### Search over pressure for a target volume per atom in MgHgH3F (Amm2)

Calculations with PBEsol in ABINIT were used to determine at which pressure the volume per atom of MgHgH3F (Amm2) comes to 11.4 Å³, within 0.1 Å³. Runs are available at 0, 2, 4 and 8 GPa and at no other settings, which means the setting in question can only be one of these.

Starting at 0 GPa, the calculation gives 11.9 Å³. It is known that pressure lowers the volume per atom. With the current value too high, this pointed the search toward 2 GPa, and the run there gave 11.4 Å³. The target of 11.4 Å³ is reached at 2 GPa, which gives 11.4 Å³, after two runs.